Which of 8 crystals of space group Pc has a mean nearest-neighbour distance of 2.4368 Å, within 0.0100 Å? The mean nearest-neighbour distance is calculated for one candidate at a time with r2SCAN in VASP 6.6.1.

The mean atomic mass, already known, is listed for each candidate below.

| candidate | mean atomic mass (u) |
|---|---|
| TaNbP2 | 84.0 |
| Ga2Cu2Te3S | 85.2 |
| AlIn3N4 | 53.4 |
| ZrHfSe4 | 97.6 |
| TaNbAs2 | 105.9 |
| MgAs3P | 56.0 |
| Cd2GeSnAsP3 | 73.0 |
| Pd2TeSeS2 | 80.6 |

Since earlier results for crystals of space group Pc show a larger mean nearest-neighbour distance mostly where the mean atomic mass is higher, the candidates are chosen with this in mind. The first candidate is Pd2TeSeS2, with a mean nearest-neighbour distance of 2.3367 Å. The next candidate, Ga2Cu2Te3S, has a higher mean atomic mass (85.2 u), as the last result was too low. It gives 2.4409 Å. With this crystal found, the search is complete after two runs.